At which biaxial strain in the (0001) plane does the volume per atom of MnO (R-3m) reach 10.36 Å³, within 0.01 Å³? Calculations with PBEsol in VASP answer this. Only the settings -1.5, -1, -0.5 and 0 % are available for calculation.

Starting at 0 %, we get 10.40 Å³. The value so far is too high. Since stretching a crystal usually gives it more volume, the next run moves to -1 %, which gives 10.32 Å³.

A linear estimate from the last two results points to about -0.50 %. We run the closest setting, -0.5 %, and get 10.36 Å³. This result lies close enough to the target of 10.36 Å³, and the search ends after three runs.

The table that follows brings the runs together in the order in which we performed them.

```
strain (%)  volume per atom (Å³)
0                          10.40
-1                         10.32
-0.5                       10.36
```